## Setting the density of GeSn (Imm2) by adjusting the biaxial strain in the (010) plane

The question is at which biaxial strain in the (010) plane the density of GeSn (Imm2) reaches 5.20 g/cm³, within 0.01 g/cm³. I answered it with calculations using PBE in the unnamed plane-wave code. As for the grid, it covers -1, 0, +1 and +2 % and nothing in between, since no other settings could be run.

Starting at -1 %, the result is 5.34 g/cm³. So far the result is too high, and stretching a crystal usually lowers its density. That points to 0 %, and running it gave 5.27 g/cm³. Drawing a straight line through the last two points puts the target near +1.0 %. At +1 %, the closest setting available, the result is 5.21 g/cm³. That matches 5.20 g/cm³ within tolerance, so the search is done.